The task: find the strain along [0001] under uniaxial stress at which AlGaIn2O6 (P-6m2) has a mean nearest-neighbour distance of 1.9757 Å, give or take 0.0006 Å. Each trial is a PBEsol calculation run in VASP 6.6.1. Keep in mind that results can be obtained for 0, +0.75, +1.5 and +2.25 % only, so those are the settings we can check.

Our first try is at 0 %, and it comes out at 1.9639 Å.
So far the result is too low. Here it helps that stretching a crystal usually moves its atoms apart. Following that, we move to +1.5 %, which gives 1.9727 Å.
From the last two results, a straight line suggests about +2.01 %. So we try +2.25 %, the nearest available setting. The result is 1.9761 Å.
That is close enough to the target of 1.9757 Å, and we can stop.